**Adjusting biaxial strain in the (001) plane to reach a given volume per atom in Cu2ZnSnS4 (I-42m)**

For Cu2ZnSnS4 (I-42m), the biaxial strain in the (001) plane giving a volume per atom of 20.62 Å³, within 0.02 Å³, is located through PBE calculations in GPAW. Permitted settings for the runs are -0.8, 0, +0.8 and +1.6 %. Intermediate values are not available.

Starting at 0 % gives 20.49 Å³.

The value is too low. Since stretching a crystal usually gives it more volume, the next run uses +1.6 %, which gives 20.74 Å³.

The last two runs, joined by a straight line, meet the target at roughly +0.83 %. The next run is at +0.8 %: 20.62 Å³.

At +0.8 %, with 20.62 Å³, the target of 20.62 Å³ is met. The search took three runs.

The following table summarizes each run in the sequence in which it was carried out.

```
strain (%),volume per atom (Å³)
0,20.49
1.6,20.74
0.8,20.62
```